Strain along [0001] under uniaxial stress required for a target minimum direct gap in Ga2InN3 (R3)

Ga2InN3 (R3): the strain along [0001] under uniaxial stress is sought at which the minimum direct gap equals 1.245 eV within 0.008 eV. Runs use r2SCAN in VASP 6.6.1. The available settings are limited to -0.8, 0, +0.8 and +1.6 %.

Starting at 0 %, the calculation gives 1.194 eV. Below target, direction not yet known. A second run at +1.6 % yields 1.084 eV. A straight line through the last two runs reaches the target at about -0.74 %. The nearest available setting, -0.8 %, gives 1.244 eV. This is within tolerance. The search ends.